This search covers 11 crystals of space group I-42m. The target is a band gap of 1.803 eV, within 0.100 eV, calculated with LDA in SIESTA for one candidate at a time.

Earlier calculations give the formation energy of each candidate, listed below.

\begin{tabular}{lr}
\hline
candidate & formation energy (eV/atom) \\
\hline
Pd4SeO3 & -0.4997 \\
In4As3P & -0.2241 \\
CsRb2TaO8 & -1.8774 \\
Rb3TaO8 & -1.8687 \\
Au3PS4 & -0.0114 \\
TaW14Mo & 0.0800 \\
MgCu2SiS4 & -0.8347 \\
CaZr2PbO6 & -3.3204 \\
CaTi2PbO6 & -3.2149 \\
Cs2RbTaSe8 & -0.7734 \\
Ga3InTe4 & -0.1995 \\
\hline
\end{tabular}

Earlier results for crystals of space group I-42m show that those with a higher formation energy mostly have a smaller band gap. This guides the choice of candidates.

The first candidate is Au3PS4, whose band gap comes out as 0.000 eV. The result falls short of the target, so the search turns to a lower formation energy. With Rb3TaO8, whose formation energy is -1.8687 eV/atom, the value is 3.188 eV. Drawing a straight line through the two latest results gives a formation energy of about -1.0618 eV/atom. MgCu2SiS4, with -0.8347 eV/atom, is closest among those left and yields 1.902 eV. The crystal therefore meets the requirement, and the search stops after three runs.